I looked for the isotropic strain at which the energy above the undeformed crystal of AlRu (CsCl type) comes to 7 meV/atom, within 2 meV/atom, using r2SCAN in the unnamed plane-wave code. Runs are possible only at +0.5, +1, +1.5, +2, +2.5 and +3 %.

The first setting is +1.5 %. The result is 18 meV/atom.

The value so far is too high. Since the energy rises as the crystal is deformed further, the next run was +0.5 %, which gave 2 meV/atom.

The results at +0.5 % and +1.5 % bracket the target. At +1 %, between them, the value is 8 meV/atom.

This meets the target of 7 meV/atom within the tolerance, and the search stops after three runs.

Below is each run mentioned so far, in the sequence in which it was carried out.

<table>
<tr><th>strain (%)</th><th>energy above the undeformed crystal (meV/atom)</th></tr>
<tr><td>1.5</td><td>18</td></tr>
<tr><td>0.5</td><td>2</td></tr>
<tr><td>1</td><td>8</td></tr>
</table>